We screen 8 crystals that contain niobium for a density of 7.7 g/cm³, allowing 0.2 g/cm³, with sequential PBEsol calculations in VASP. All candidates come with a known mean atomic mass, given in the following table.

\begin{tabular}{lrr}
\hline
candidate & structure & mean atomic mass (u) \\
\hline
HfNb4VN6 & P3m1 & 57.09 \\
Sc2TaNbO8 & Pnc2 & 40.98 \\
Ta3Nb3CN2 & P3 & 95.73 \\
TaNb3Ge4Sn2Sb2 & I4mm & 102.59 \\
TiNbMoN3 & P3m1 & 46.46 \\
NbW & Cmme & 138.37 \\
TaNb2V3N6 & Pm & 50.30 \\
Nb4MnC2S4 & P2/m & 52.62 \\
\hline
\end{tabular}

In earlier results for crystals that contain niobium, crystals with a higher mean atomic mass mostly show a higher density. The search relies on this trend. HfNb4VN6 comes first, with a calculated density of 9.2 g/cm³. The value exceeds the target. We therefore choose Sc2TaNbO8, whose mean atomic mass is lower at 40.98 u, and obtain 5.9 g/cm³. From a straight line through the two most recent results, the target corresponds to a mean atomic mass of about 49.77 u. The closest remaining crystal is TaNb2V3N6 (50.30 u), with a result of 8.7 g/cm³. A straight line through the last two results puts the target at a mean atomic mass of about 46.97 u. Of the remaining candidates, TiNbMoN3 comes closest (46.46 u) and gives 7.8 g/cm³. This makes it the crystal sought, and the search stops here.